For TiAl (P4/mmm), the mean nearest-neighbour distance should be 2.804 Å, within 0.003 Å. Which pressure gives this? r2SCAN calculations in the unnamed plane-wave code are used to find out. Runs are possible only at 0, 2, 4, 6 and 8 GPa.

Start at 0 GPa. The result is 2.814 Å.

So far the value is too high. Since pressure usually brings the atoms closer together, we move to 2 GPa. The result is 2.799 Å. The search ends without a match. 2.804 Å falls between the results of the neighbouring settings 0 GPa and 2 GPa, but neither is within the tolerance. The closest is 2 GPa, at 2.799 Å. Interpolating in a straight line gives about 1.3 GPa.